# Finding a crystal with a chosen Young's modulus among crystals of space group P31m

We have 11 crystals of space group P31m, and we want to find one with a Young's modulus of 129.4 GPa, within 3.0 GPa. The Young's modulus is calculated with PBEsol in GPAW, one candidate at a time. The table below lists the formation energy of each candidate, known from earlier calculations.

| candidate | formation energy (eV/atom) |
|---|---|
| Al3GaB2As6 | -0.132 |
| Al2GaAg3S6 | -0.633 |
| Ga6SbAs5 | -0.260 |
| Si5GeSn3C9 | 0.281 |
| Zn6TeS5 | -0.731 |
| Al6SbAs3P2 | -0.414 |
| Si9GeSn2 | 0.098 |
| AlGa2Ag3S6 | -0.531 |
| Cd6SeS5 | -0.628 |
| Si6Ge5C | 0.093 |
| Al3Ga2BAs6 | -0.262 |

Earlier results for crystals of space group P31m show that those with a higher formation energy mostly have a higher Young's modulus as well. We can use this to guide our choice among the candidates. To begin, we calculate AlGa2Ag3S6 and obtain a Young's modulus of 81.7 GPa. Too low. So the next pick has a higher formation energy. Al3Ga2BAs6, with -0.262 eV/atom, gives 113.9 GPa. If we draw a straight line through the last two results, it reaches the target at a formation energy of roughly -0.133 eV/atom. The closest remaining candidate is Al3GaB2As6 (-0.132 eV/atom), which gives 129.2 GPa. Because this result is within the tolerance, this crystal is the one we were looking for.